At which biaxial strain in the (0001) plane does the lattice thermal conductivity at 300 K of GeC (wurtzite) reach 256.64 W/(m K), within 6.00 W/(m K)? Calculations with PBEsol in GPAW 26.7.0 answer this question. Only the following settings are available for the runs: -1, 0, +1 and +2 %.

Starting at 0 %, the calculation yields 245.43 W/(m K).

The result falls short of the target. To find which way to move, a second run is made at +2 %, with 191.33 W/(m K).

Since the last step moved away from the target, the search turns to -1 % on the other side, which gives 273.15 W/(m K).

Here no available setting meets the tolerance. The target of 256.64 W/(m K) falls between the results for the adjacent settings -1 % and 0 %. The closest result is 245.43 W/(m K), from 0 %. On a straight line between the two, the target would lie at about -0.4 %.

Below, the runs appear in the sequence in which they were carried out.

| strain (%) | lattice thermal conductivity at 300 K (W/(m K)) |
|---|---|
| 0 | 245.43 |
| 2 | 191.33 |
| -1 | 273.15 |